### Setting the volume per atom of Si3Sn2 (Imm2) through control of biaxial strain in the (100) plane

This section determines the biaxial strain in the (100) plane at which the volume per atom of Si3Sn2 (Imm2) reaches 25.43 Å³, within 0.03 Å³. The answer is obtained from PBEsol calculations in VASP 6.6.1. The available runs are restricted to the settings -1, -0.5, 0, +0.5 and +1 %.

A first calculation at 0 % gives 25.26 Å³. It is known that stretching a crystal usually gives it more volume. With the present value too low, the appropriate next setting is +1 %, and it gives 25.60 Å³. From the last two runs, a linear estimate puts the target at approximately +0.50 %. The next run is therefore at +0.5 %, the nearest setting available, and gives 25.43 Å³. The value is within the tolerance of the target, so the search stops here, after three runs in total.